### The mean nearest-neighbour distance of GaIn2Cu3Se6 (P-4m2) as a function of biaxial strain in the (001) plane

Using revPBE+D3(BJ) in CP2K, we search for the biaxial strain in the (001) plane that gives GaIn2Cu3Se6 (P-4m2) a mean nearest-neighbour distance of 2.4401 Å, within 0.0005 Å. Calculations were possible only at -1, -0.5, 0, +0.5 and +1 %.

The search begins at 0 %, with a result of 2.4363 Å. The value so far is too low. Since stretching a crystal usually moves its atoms apart, the next setting should lie on the side that corrects this, so we try +0.5 %, which gives 2.4389 Å. The direction was right, the step too small. At +1 %, further on, the result is 2.4415 Å. The settings +0.5 % and +1 % are neighbours, and the target of 2.4401 Å lies between their results, yet neither result falls within the tolerance. The closer of the two is +0.5 %, with 2.4389 Å. A straight line between the two results reaches 2.4401 Å at about +0.73 %.